Calculations with BLYP in SIESTA are used to find at which strain along [010] under uniaxial stress the transverse strain of La3Sc (Imm2) comes to 0.8 %, within 0.1 %. Only the settings -2.4, -1.2, +1.2 and +2.4 % can be used.

The first run, at +2.4 %, gives -0.6 %.
So far the value is too low. We know that a crystal that is stretched in one direction usually shrinks across it. The search therefore moves to -1.2 % and obtains 0.4 %.
Drawing a straight line through the last two results gives about -2.6 %. At -2.4 %, the nearest setting, the result is 0.8 %.
This lies within the tolerance. The search stops here, after three runs.